### Target lattice parameter c of Al4SnO8 (C2/m) reached through the share of Al replaced by Pb

For Al4SnO8 (C2/m), the share of Al replaced by Pb giving a lattice parameter c of 9.5391 Å (within 0.0090 Å) is determined by a series of r2SCAN runs in the unnamed plane-wave code. No settings other than 0, 8.33, 12.5 and 25 % were considered in the runs.

A first run at 0 % gives 9.3654 Å. The first run was made at the extreme setting and gave a value that is too low, so only settings on one side remain. The next run, at 8.33 %, gives 9.4609 Å. Linear estimation from the last two results gives about 15.2 %. At 12.5 %, the nearest setting available, 9.5131 Å is obtained. Since the last step fell short, the setting is moved further in the same direction, to 25 %. This yields 9.5366 Å. The target of 9.5391 Å is met within the tolerance, and the search is stopped.